The aim was to find the share of Te replaced by Se at which SnTe2 (single layer) attained a mean nearest-neighbour distance of 2.74 Å within 0.01 Å. Calculations were performed with PET-MAD-S 1.6 in UPET. Only the settings 0, 33.3, 50, 83.3 and 100 % were available for the calculations.

The search began at 33.3 %, which gave 2.83 Å. With the value above the target and only one run available, the direction was unknown. A second run at 83.3 % gave 2.74 Å. With this value within the tolerance, the search ended.